Finding the strain along [010] under uniaxial stress that gives HfTiMo2 (P2/m) a target Fermi velocity

Using GPAW 26.7.0 at the PBEsol level, we search for the strain along [010] under uniaxial stress that brings the Fermi velocity of HfTiMo2 (P2/m) to 4.310 ×10⁵ m/s within 0.020 ×10⁵ m/s. The accessible settings are limited to -1.6, -0.8, 0, +0.8 and +1.6 %.

Starting from 0 %, the result is 4.108 ×10⁵ m/s. The value falls short of the target. Since a single run gives no direction, we try -0.8 % next, obtaining 4.209 ×10⁵ m/s. Following a straight line through the latest pair of runs points to roughly -1.60 %. The calculation at -1.6 % returns 4.297 ×10⁵ m/s. The result agrees with the target of 4.310 ×10⁵ m/s within the tolerance, and the search is complete.